We seek, among 14 crystals of two elements, one whose maximum zone-centre phonon frequency without LO shift is 523.2 cm⁻¹ within 20.0 cm⁻¹, calculating the maximum zone-centre phonon frequency without LO shift of one candidate at a time with LDA in VASP. The table lists the mean nearest-neighbour distance of each candidate as obtained in earlier calculations.

| candidate | structure | mean nearest-neighbour distance (Å) |
|---|---|---|
| Al2Cu | antifluorite | 2.4604 |
| HfN | rock salt | 2.2314 |
| OsSi | P2_13 | 2.3720 |
| IrMo2 | fluorite | 2.5721 |
| HfO2 | P4_2/mnm | 2.0603 |
| AlAs | rock salt | 2.6111 |
| ZnO | P4_2/mnm | 1.9185 |
| ZnTe | wurtzite | 2.6001 |
| Cu2Au | CdI2 type | 2.5186 |
| MgO | P6_3/mmc | 1.9950 |
| GaN | rock salt | 2.0935 |
| MgS | zinc blende | 2.4246 |
| AlRu3 | Fm-3m | 2.5868 |
| SiO2 | rutile | 1.7602 |

The choice is guided by earlier results for crystals of two elements, in which those with a larger mean nearest-neighbour distance mostly have a lower maximum zone-centre phonon frequency without LO shift.

For MgO, the first candidate, the maximum zone-centre phonon frequency without LO shift is 557.9 cm⁻¹.

Too high, so a crystal with a larger mean nearest-neighbour distance is next: HfO2, with mean nearest-neighbour distance 2.0603 Å. It gives 817.9 cm⁻¹.

Against the rule of thumb, HfO2 moved the result away from the target. Mean nearest-neighbour distance alone does not decide, and the search goes on. Since the last result is too high, the next candidate has a larger mean nearest-neighbour distance: MgS, at 2.4246 Å, giving 344.3 cm⁻¹.

Estimate (straight line, last two results): mean nearest-neighbour distance of 2.2870 Å. Remaining candidate closest to it: HfN, 2.2314 Å. Result: 524.1 cm⁻¹.

The target is 523.2 cm⁻¹, and this crystal meets it. Total: four runs.